Which of 8 crystals that contain germanium has a maximum zone-centre phonon frequency without LO shift of 791.18 cm⁻¹, within 30.00 cm⁻¹? We calculate the maximum zone-centre phonon frequency without LO shift for one candidate at a time, with SevenNet-0+D3(BJ) in SevenNet 0.13.0.

The mean atomic mass needs no new calculation. The table shows it for each candidate.

```json
[
  {"candidate": "Si6GeC7", "structure": "R3m", "mean atomic mass (u)": 23.2},
  {"candidate": "HfSi2GeO8", "structure": "I-4m2", "mean atomic mass (u)": 36.3},
  {"candidate": "Cu2HgGeS4", "structure": "I-42m", "mean atomic mass (u)": 66.1},
  {"candidate": "HfGeO4", "structure": "P6_3mc", "mean atomic mass (u)": 52.5},
  {"candidate": "LaNbGe2O6", "structure": "Amm2", "mean atomic mass (u)": 47.3},
  {"candidate": "GeSn2Se6", "structure": "P-31m", "mean atomic mass (u)": 87.1},
  {"candidate": "Ge3N4", "structure": "I-43d", "mean atomic mass (u)": 39.1},
  {"candidate": "Mg2GeSnO6", "structure": "R3", "mean atomic mass (u)": 33.6}
]
```

We draw on earlier results for crystals that contain germanium. In these, a higher mean atomic mass mostly means a lower maximum zone-centre phonon frequency without LO shift. That steers the choice.

We start with GeSn2Se6. The result is 206.52 cm⁻¹.

Below the target. Next comes LaNbGe2O6, with a lower mean atomic mass of 47.3 u. It gives 788.79 cm⁻¹.

This crystal fits the target of 791.18 cm⁻¹. We end the search here.